### How the pressure is chosen to give RbNaO (P4/nmm) a wanted lattice parameter a

The task is to find the pressure at which RbNaO (P4/nmm) has a lattice parameter a of 4.358 Å, within 0.020 Å. For this, calculations are made with PBEsol in ABINIT 10.8.3. Runs are restricted to a fixed set of settings, namely 0, 1.5, 3 and 6 GPa.

A value of 4.573 Å is found in the first run, which is made at 0 GPa. So far the result is too high. It is known that pressure usually shortens the lattice parameters. Accordingly, 3 GPa is tried next, and 4.320 Å is obtained.

At 0 GPa and 3 GPa, one result is above the target and the other below it. A run at 1.5 GPa, between the two, gives 4.423 Å. No available setting gives a result within the tolerance. The target, 4.358 Å, falls between the results of 1.5 GPa and 3 GPa, which are adjacent settings. Of these, 3 GPa comes closest, with 4.320 Å. If a straight line is drawn between the two results, it meets the target at roughly 2.4 GPa.